Calculations with Stillinger-Weber in LAMMPS 22 Jul 2025 were used to find the strain along [100] under uniaxial stress at which Cd3TeS2 (Cmc2_1) attains a volume per atom of 27.57 Å³, within 0.03 Å³. The settings available for the runs are limited to 0, +1.2, +2.4 and +3.6 %.

Initially, a value of 28.07 Å³ was obtained at +3.6 %. Because stretching a crystal usually gives it more volume, a value that is too high indicates on which side the next setting should lie. Accordingly, +1.2 % was tried, with a result of 27.74 Å³. According to a straight line through the two latest results, the target lies at about 0.0 %. At 0 %, the nearest possible setting, 27.57 Å³ was obtained. The target of 27.57 Å³ was thus met within the tolerance, and no further runs were made.